The task is to find which of 9 crystals of space group P6_3/mmc that contain oxygen has a volume per atom of 22.1 Å³, within 0.5 Å³. Single-candidate runs with PBE in VASP 6.6.1 are used.

For all candidates the mean atomic mass is available in advance, as listed below.

| candidate | mean atomic mass (u) |
|---|---|
| BaO | 77 |
| MgO3 | 18 |
| HfBO | 68 |
| Cr3O | 43 |
| TaAlO3 | 51 |
| NaTaO | 73 |
| CaO | 28 |
| AlO | 21 |
| SrO | 52 |

For crystals of space group P6_3/mmc that contain oxygen, earlier results indicate that the volume per atom is mostly larger when the mean atomic mass is higher. This is used to select candidates.

1. AlO is taken first. Result: 10.6 Å³.
2. Since the result falls short of the target, the search turns to BaO, whose mean atomic mass is higher, at 77 u. Its result is 25.8 Å³.
3. A straight line through the previous two results gives a mean atomic mass of about 63 u for the target. Next is HfBO (68 u), the nearest remaining, with 17.2 Å³.
4. A straight line through the last two results puts the target at a mean atomic mass of about 73 u. Of the remaining candidates, NaTaO comes nearest (73 u). It gives 20.0 Å³.

The closest result was that of NaTaO, 20.0 Å³. By the computed values and the search rule, the wanted mean atomic mass lies between 73 u and 77 u. The list of untried candidates contains none in this range, and the search ends here without a match.